Biaxial strain in the (0001) plane as a means of setting the density of RhRu3 (P-6m2)

At which biaxial strain in the (0001) plane does the density of RhRu3 (P-6m2) attain 12.62 g/cm³, within a tolerance of 0.01 g/cm³? This question is addressed by PET-MAD-S 1.6 calculations in UPET 0.3.1. The set of settings at which runs were possible comprises -1.5, -1, -0.5 and 0 % and no others.

A first calculation is made at -1.5 %, giving 12.72 g/cm³. The current value is too high. As stretching a crystal usually lowers its density, the appropriate next setting is -0.5 %, for which the calculation returned 12.53 g/cm³.

From a linear estimate through the last two points, the target is expected near -0.97 %. We therefore run at -1 %, the closest available setting, and obtain 12.62 g/cm³. With this result inside the tolerance, the search is complete after three runs in total.